Screening crystals that contain scandium for a target Debye temperature

The question here is which of 11 crystals that contain scandium has a Debye temperature of 559.95 K, to within 20.00 K. I calculated the Debye temperature of the candidates one after another with PBE, using CP2K.

The mean atomic mass of each candidate is already known and is listed in the table below.

| candidate | structure | mean atomic mass (u) |
|---|---|---|
| ScCd | CsCl type | 79 |
| ScInN2 | R-3m | 47 |
| SrScGeH | P-6m2 | 52 |
| ScRu | CsCl type | 73 |
| ScAlO3 | R3m | 24 |
| ScInO3 | R3c | 42 |
| ScPt | CsCl type | 120 |
| Sr2ScTaO6 | C2/m | 50 |
| LaSc2S4Br | P4/mmm | 55 |
| ScH2 | fluorite | 16 |
| Sc3SnB | Pm-3m | 53 |

For crystals that contain scandium, previous results indicate that the Debye temperature is mostly lower when the mean atomic mass is higher. This guided my selection.

The search opened with LaSc2S4Br, which yielded 242.74 K. That is too low. Moving to a lower mean atomic mass, I calculated ScH2, whose mean atomic mass is 16 u, and found 774.35 K. A straight line through the last two results puts the target at a mean atomic mass of about 32 u. Of the remaining candidates, ScAlO3 comes closest, at 24 u, and it gave 761.40 K. The value exceeds the target. I therefore chose a candidate with a higher mean atomic mass, namely Sc3SnB (53 u), and obtained 477.48 K. Drawing a straight line through the two most recent points, I expect the target at a mean atomic mass of roughly 45 u. I therefore calculated ScInN2, whose mean atomic mass of 47 u is the closest left, and obtained 570.29 K. This agrees with 559.95 K within the tolerance, so no further candidates needed to be examined.